The question is this. At what pressure does the lattice parameter b of Zr2HfTiO8 (Pmm2) reach 4.974 Å, within 0.003 Å? We answer it with PBEsol calculations in Quantum ESPRESSO. Runs are only possible at 0, 3, 6 and 12 GPa.

A first calculation at 0 GPa gives 4.992 Å. So far the value is too high. Since pressure usually shortens the lattice parameters, the search moves to 3 GPa. The result is 4.973 Å. The target is met, so the search finishes. An interpolation between the runs puts the exact value of 4.974 Å at roughly 2.84 GPa.